# Share of As replaced by Sb and the lattice parameter b of GaAl3As4 (Amm2)

We seek the share of As replaced by Sb at which GaAl3As4 (Amm2) has a lattice parameter b of 8.7362 Å, within 0.0300 Å. The answer comes from PET-OMat-S calculations in UPET 0.3.1. The calculations can be done at 0, 25, 50, 75 and 100 % only.

The first run, at 75 %, gives 8.6418 Å. The value is too low. A single run gives no direction, so we try 50 %. The result is 8.4670 Å.

A straight line through the last two runs reaches the target at about 89 %. The nearest available setting is 100 %. It gives 8.8083 Å. No setting meets the target of 8.7362 Å. It falls between the results for 75 % and 100 %, which are neighbours. Both miss the tolerance. 100 % comes closest, at 8.8083 Å. Linear interpolation places the target near 89 %.